The aim is to find, among 14 crystals of 5 elements, one with a band gap of 2.9 eV, within 0.2 eV. Candidates are calculated one after the other with LDA in GPAW 26.7.0. Before these calculations, all structures had been relaxed with PBEsol. The candidates and their known mean atomic masses:

```json
[
  {"candidate": "SiGeSnPb2C3", "structure": "P1", "mean atomic mass (u)": 84},
  {"candidate": "Mg3Cd5Hg2Se8S2", "structure": "Pm", "mean atomic mass (u)": 87},
  {"candidate": "Rb2BaMgP2O8", "structure": "P-3m1", "mean atomic mass (u)": 37},
  {"candidate": "Zn2Hg4Te3Se2S", "structure": "Pm", "mean atomic mass (u)": 125},
  {"candidate": "Cu4BiAsP2S4", "structure": "Pm", "mean atomic mass (u)": 61},
  {"candidate": "SrLi2TaNbO7", "structure": "I4mm", "mean atomic mass (u)": 41},
  {"candidate": "BaCaHfSnO6", "structure": "F-43m", "mean atomic mass (u)": 57},
  {"candidate": "CsKScAgCl6", "structure": "P4/nmm", "mean atomic mass (u)": 54},
  {"candidate": "RbZnH2I3O", "structure": "Cc", "mean atomic mass (u)": 69},
  {"candidate": "ZnBeGaCuS4", "structure": "I-4", "mean atomic mass (u)": 42},
  {"candidate": "Cd2Ge2BiAs2P", "structure": "C2", "mean atomic mass (u)": 95},
  {"candidate": "Y2Sc2AlInN6", "structure": "P2/m", "mean atomic mass (u)": 41},
  {"candidate": "Al2InBSb2P2", "structure": "Pmm2", "mean atomic mass (u)": 61},
  {"candidate": "SiGeSn2Se4S4", "structure": "C2", "mean atomic mass (u)": 65}
]
```

The search is guided by earlier results for crystals of 5 elements, in which a higher mean atomic mass mostly came with a smaller band gap. The search starts with Cd2Ge2BiAs2P, which gives 0.0 eV. This is too low, so the next candidate has a lower mean atomic mass: CsKScAgCl6, with 54 u. It gives 3.0 eV. This crystal is the one sought, and the search stops after two runs.